Among 11 crystals that contain hafnium, we look for one whose density of states near the Fermi level comes to 0.329 states/eV per atom, allowing 0.030 states/eV per atom either way. We calculate the density of states near the Fermi level with rSCAN in GPAW, one crystal at a time. The crystal structures used here were relaxed beforehand with a different method, PBEsol.

For each candidate, the mean atomic mass is already available. The table below lists it.

| candidate | structure | mean atomic mass (u) |
|---|---|---|
| HfSi | Cmmm | 103 |
| BaLu2Hf | P-6m2 | 166 |
| HfTaC2 | P4/mmm | 96 |
| HfSi2SnC2 | P3m1 | 63 |
| HfAlTlAs2 | P-4m2 | 112 |
| HfAgGe | I4/mmm | 120 |
| CaHfAu2Sn4 | P4/mmm | 136 |
| HfZnCu2 | Heusler | 93 |
| HfTaSi2Ge2 | C2 | 93 |
| ZrHfN2 | P-6m2 | 74 |
| Hf3Ta2 | P3m1 | 179 |

Among crystals that contain hafnium, a higher mean atomic mass mostly goes together with a higher density of states near the Fermi level, as earlier results show. This gives us a useful hint for choosing the next candidate.

1. To begin, we calculate Hf3Ta2 and obtain a density of states near the Fermi level of 1.203 states/eV per atom.
2. To bring the value down, a crystal with a lower mean atomic mass is needed. HfZnCu2, with a mean atomic mass of 93 u, gives 0.303 states/eV per atom.

That is within the tolerance, which means we have found the crystal we wanted.